LDA calculations in SIESTA are used to find the pressure that gives ZnS (P6_3mc) a volume per atom of 18.50 Å³. A result within 0.07 Å³ counts as a match. No setting other than 0, 2, 4, 6 and 8 GPa is open for a run.

At 0 GPa, the first result is 18.96 Å³.

The value so far is too high. It is known that pressure lowers the volume per atom. The next setting is therefore 4 GPa. It gives 18.17 Å³.

A linear estimate from the last two runs puts the target near 2.3 GPa. The run is made at 2 GPa, the closest available setting. The result is 18.54 Å³.

The result meets the target within the tolerance. No further runs are needed.